I ask at which pressure the mean nearest-neighbour distance of ZnAlGaS4 (I-4) reaches 2.2799 Å, within 0.0010 Å, and answer this with CHGNet 0.3.0 calculations in the chgnet package. Calculations were feasible at 0, 0.5, 1 and 2 GPa and at no other setting.

At 0 GPa, the first calculation yields 2.2992 Å. At this point my result was too high. It is known that pressure usually brings the atoms closer together, so the next setting I chose was 0.5 GPa, and it yielded 2.2941 Å. From a linear estimate based on the last two runs, I expect the target near 1.89 GPa. I run the closest available setting, 2 GPa, and obtain 2.2800 Å. This matches the target of 2.2799 Å within the tolerance, so I stopped the search after three runs.

All calculations described above appear in the following table, in the order they were made.

| pressure (GPa) | mean nearest-neighbour distance (Å) |
|---|---|
| 0 | 2.2992 |
| 0.5 | 2.2941 |
| 2 | 2.2800 |